Among 12 crystals that contain lead, which one reaches a bulk modulus of 129 GPa, within 4 GPa? Candidates are calculated one by one with PET-OMat-S in UPET.

Based on earlier calculations, the candidates have the following volume per atom:

\begin{tabular}{lrr}
\hline
candidate & structure & volume per atom (Å³) \\
\hline
Pb2SeS & C2/m & 28.5 \\
NiRhPb4 & I422 & 22.6 \\
AuRhPb4 & I422 & 24.7 \\
TiNbPb2O6 & P4/mmm & 13.3 \\
Pb4Te2SeS & C2/m & 31.9 \\
NaPbSb & P4/nmm & 34.6 \\
Si6Ge7Pb2C & P3m1 & 22.7 \\
Ge5Pb & C2/m & 26.8 \\
Li2LaPb & Heusler & 22.7 \\
CoPb2 & I4/mcm & 21.8 \\
SnPb5Se3S3 & C2/m & 28.2 \\
TiMnZnPb & Pmm2 & 17.9 \\
\hline
\end{tabular}

Going by earlier results for crystals that contain lead, those with a larger volume per atom mostly have a lower bulk modulus. This guides which one to try.

A first run on Pb2SeS yields 49 GPa.

That is too low, so a crystal with a smaller volume per atom comes next: TiMnZnPb, whose volume per atom is 17.9 Å³. It gives 68 GPa.

With the last result too low, TiNbPb2O6 follows (volume per atom 13.3 Å³, which is smaller), and it gives 173 GPa.

So the search ends without a match. Going by the results so far and the rule that guided the search, the crystal we want should have a volume per atom between 13.3 Å³ and 17.9 Å³, but none of the untried candidates lies in that window. The closest I got was TiNbPb2O6, at 173 GPa.